The aim is to find, among 9 crystals that contain rhenium, a crystal whose formation energy is within 0.0400 eV/atom of -0.2990 eV/atom. Each candidate is calculated in turn with LDA in SIESTA.

Previously calculated mean nearest-neighbour distances of the candidates are given in the table below.

| candidate | mean nearest-neighbour distance (Å) |
|---|---|
| TaReS4 (P-6m2) | 2.41 |
| ReTe2 (CdI2 type) | 2.69 |
| ScRe6Ge6 (P6/mmm) | 2.61 |
| MnReS4 (P-1) | 2.27 |
| VReS4 (P-6m2) | 2.35 |
| NbReS4 (P-6m2) | 2.41 |
| ReSeS (P-6m2) | 2.46 |
| NbReMo2S8 (P-6m2) | 2.40 |
| ReSeS (P-3m1) | 2.42 |

Earlier results for crystals that contain rhenium show that those with a larger mean nearest-neighbour distance mostly have a higher formation energy, which guides the choice.

ReSeS (P-3m1) comes first and gives -0.3925 eV/atom.

The value falls short of the target, so ReSeS (P-6m2), with a larger mean nearest-neighbour distance of 2.46 Å, comes next and gives -0.2815 eV/atom.

The target is met by ReSeS (P-6m2), at -0.2815 eV/atom, after two runs.